The task is to find, among 15 crystals of three elements, one whose effective hole mass is 0.58 mₑ within 0.08 mₑ. Candidates are calculated one by one with PBE+rVV10L, using VASP. The structures used here are those obtained from a preceding relaxation with PBEsol. The table that follows lists the band gap of each candidate, taken from earlier calculations.

\begin{tabular}{lrr}
\hline
candidate & structure & band gap (eV) \\
\hline
NbBiO4 & Cmmm & 1.27 \\
ZrGeO4 & Pmma & 2.41 \\
Si5SnC6 & P3m1 & 0.65 \\
HfSi5C6 & P3m1 & 1.02 \\
Si3Ge3N8 & Pm & 3.27 \\
Li3SbO4 & I4/mmm & 1.91 \\
NbAlO4 & Pmn2\_1 & 2.49 \\
TiMn3O6 & R3 & 0.39 \\
Zr3HfS8 & C2/c & 0.86 \\
Sc4GaN5 & R-3m & 0.32 \\
Pb2SeS & P3m1 & 1.10 \\
PbTe2O5 & P2\_1/c & 2.66 \\
Li3PO4 & I4/mmm & 2.58 \\
Li3AsO4 & I4/mmm & 1.48 \\
ScNbO4 & Pmn2\_1 & 2.64 \\
\hline
\end{tabular}

Previous results for crystals of three elements indicate that a larger band gap mostly comes with a larger effective hole mass. Candidates are chosen with this in mind. Calculated first, Li3PO4 has an effective hole mass of 1.44 mₑ. This is too high, so a crystal with a smaller band gap comes next: Li3AsO4, with 1.48 eV. It gives 1.34 mₑ. Above the target as it is, this result calls for a crystal with a smaller band gap. The choice falls on TiMn3O6, with 0.39 eV, which gives 1.11 mₑ. Being too high, the value points to a smaller band gap. Accordingly, Sc4GaN5 (0.32 eV) is calculated next, giving 0.63 mₑ. This crystal is the one sought, and the search ends after four runs.